A search was made for the share of Zr replaced by Na that brought the lattice parameter c of Zr2InCo2 (P4/mbm) to 3.36 Å, within 0.01 Å, using calculations with PET-OMat-S in UPET. Runs were possible only at the following settings: 0, 8.33, 12.5 and 25 %.

A first calculation was carried out at 12.5 % and gave 3.39 Å. The result exceeded the target. With only one run, the direction of change was not yet known, so a further run was made at 0 %, which gave 3.29 Å. The last two results, joined by a straight line, pointed to roughly 8.7 %. Since 8.33 % was the nearest available setting, the run was made there, giving 3.34 Å. The target of 3.36 Å lay between the results for the neighbouring settings 8.33 % and 12.5 %, but neither came within the tolerance. The closer of the two was 8.33 %, with 3.34 Å. A straight-line interpolation between the two results placed the target at about 10.0 %.